At which share of S replaced by Se does the mean nearest-neighbour distance of NbS (WC type) come to 2.5384 Å, within 0.0010 Å? Calculations with r2SCAN in the unnamed plane-wave code answer the question. The data set contains runs at 0, 25, 50, 75 and 100 % only.

Starting at 25 %, the calculation gives 2.5364 Å. The value lies below the target. A single run cannot tell the direction, so we try 75 % next and obtain 2.5514 Å. Runs at 25 % and 75 % lie on either side of the target. The next run, at 50 % between them, returns 2.5388 Å. The search stops at 50 %, where the value of 2.5388 Å meets the target of 2.5384 Å. Between the runs, interpolation reaches exactly 2.5384 Å at roughly 45.8 %.

The table below lists every run described above, in the order we made them.

| share replaced (%) | mean nearest-neighbour distance (Å) |
|---|---|
| 25 | 2.5364 |
| 75 | 2.5514 |
| 50 | 2.5388 |